## Selection from crystals that contain tin by elastic constant C12

Calculations with PET-OMAD-S in UPET are performed on one candidate at a time to find which of 15 crystals that contain tin has an elastic constant C12 of 60.30 GPa, within 2.00 GPa. For each candidate, the volume per atom obtained in earlier calculations is given in the table below.

| candidate | structure | volume per atom (Å³) |
|---|---|---|
| SnSiO4 | I4_1/amd | 10.672 |
| SiSnP2 | I-42d | 21.106 |
| SnS | rock salt | 23.630 |
| CaLiSn | P6_3/mmc | 25.448 |
| Si5Ge2SnC4 | P3m1 | 14.247 |
| Si6SnC | R3m | 18.599 |
| Nb5Sn3 | I4/mcm | 19.029 |
| BaSnS3 | P6_3/mmc | 25.163 |
| Ge2SnC | P-6m2 | 19.178 |
| Ge4SnPb4C | R3m | 28.285 |
| MgSnTeSe | R3m | 25.993 |
| Si5Ge6Sn | P-4m2 | 22.296 |
| ScCuSn | half-Heusler | 19.361 |
| Cs2GeSnI6 | P4/m | 42.324 |
| CdSnSe2 | R-3m | 24.317 |

Earlier results indicate that, within crystals that contain tin, the elastic constant C12 mostly falls as the volume per atom rises: those with a larger volume per atom have a lower elastic constant C12. The search was directed on this basis. The first crystal examined is SnS, and its elastic constant C12 is 17.84 GPa. The value is too low, and SnSiO4, having a smaller volume per atom of 10.672 Å³, is therefore examined. It gives 60.63 GPa. This crystal is therefore the one that was sought, and the search was concluded after two runs.